For TaVC2 (P4/mmm), the thickness of a film with (110) faces is varied until the work function reaches 3.516 eV within 0.020 eV, with each run calculated by PBEsol in SIESTA. All structures used here had first been relaxed with PBE. At settings other than 4.4, 6.5, 8.7 and 10.9 Å, no runs could be done.

At 8.7 Å, the first calculation gives 3.810 eV. Too high so far, and with only one run the direction is not known. A second run at 4.4 Å gives 3.514 eV. The difference from the target is within the tolerance, and the search was complete after two runs.